Screening tin vacancies in crystals that contain carbon by defect formation energy

This search uses PET-OMAD-S in UPET to calculate the defect formation energy of 9 tin vacancies in crystals that contain carbon, one at a time, until one comes to 1.50 eV within 0.20 eV. Each candidate's outward shift of the neighbours is available from earlier work, summarised here:

```
candidate    crystal structure                                                                  defect  mean outward shift of neighbours (Å)
Ti2SnC                P6_3/mmc  Sn vacancy, +1.6% biaxial strain in the (0001) plane, cell of 31 atoms                                   0.0
TaSi3SnC3                 Pmm2                                            Sn vacancy, cell of 31 atoms                                   0.0
Si2GeSnC2                 P3m1                                            Sn vacancy, cell of 23 atoms                                   0.1
SnGeSiC                   P3m1                                            Sn vacancy, cell of 35 atoms                                   0.3
GeSn2C                     R3m                              Sn vacancy (3-fold site), cell of 27 atoms                                   0.4
Ge2Sn3C                   P3m1                              Sn vacancy (next to 1 C), cell of 23 atoms                                   0.0
Si3Ge3Sn2C2                R3m                              Sn vacancy (4-fold site), cell of 29 atoms                                   0.1
TaSiSnC                   Pmm2                                            Sn vacancy, cell of 31 atoms                                  −0.5
Si5Sn2C                   Cmm2                                            Sn vacancy, cell of 31 atoms                                  −0.3
```

For tin vacancies in crystals that contain carbon, earlier data suggest the outward shift of the neighbours and the defect formation energy mostly rise together: a larger outward shift of the neighbours usually means a higher defect formation energy. This steers the search.

For the first candidate, the Sn vacancy in TaSiSnC, the calculated defect formation energy is 0.34 eV.

Below target. Next is the Sn vacancy in Ti2SnC, chosen for its larger outward shift of the neighbours (0.0 Å), and it gives 2.04 eV.

By a straight line through the two latest points, the target corresponds to an outward shift of the neighbours of about −0.2 Å. We pick the Sn vacancy in Si5Sn2C, at −0.3 Å, and get 1.63 eV.

This is the crystal we were looking for, found after three runs.